Among 11 crystals that contain sodium, we look for one with a Debye temperature of 215.7 K ± 7.0 K. Candidates are calculated one by one with PET-OMat-S in UPET.

Each candidate's volume per atom is already available from earlier calculations, as shown here.

```
candidate	structure	volume per atom (Å³)
KNa2As	Heusler	25.8
NaTiBrN	R3m	16.6
Na3P	P6_3/mmc	23.6
Na3Li2Cl5	C2/m	20.7
NaBr	rock salt	27.5
Na3Ag3As2	R-3m	23.9
KNaTe	P4/nmm	35.9
K4Na2Al2As3P	Cm	27.5
NaMnAs	P4/nmm	18.6
NaGaHg2Se3S	Cm	28.3
Na3LiCl4	Pm-3m	21.8
```

Earlier results for crystals that contain sodium show that those with a larger volume per atom mostly have a lower Debye temperature. This guides the choice.

The first calculation, for Na3Li2Cl5, gives a Debye temperature of 324.3 K. To bring the value down, the next choice has a larger volume per atom: NaGaHg2Se3S, with 28.3 Å³, giving 160.9 K. The last two results, joined by a straight line, point to a volume per atom of roughly 25.8 Å³. Among those left, KNa2As is closest at 25.8 Å³, and its result is 230.9 K. The last result is above the target, so NaBr follows, whose volume per atom of 27.5 Å³ is larger. It yields 212.0 K. This crystal is the match, and the search concludes.